The mean nearest-neighbour distance of Ba2ZrTiO6 (P4/mmm) is to be brought to 2.162 Å (tolerance 0.001 Å) by varying the biaxial strain in the (110) plane. Each run uses PET-OMAD-S in UPET. Settings that can be run are limited to -1.5, -1, -0.5 and 0 %.

First run at 0 %: 2.175 Å. With the value too high, −1 % is taken next, since stretching a crystal usually moves its atoms apart. Obtained: 2.162 Å. That meets the target 2.162 Å within tolerance. Search stopped after two runs.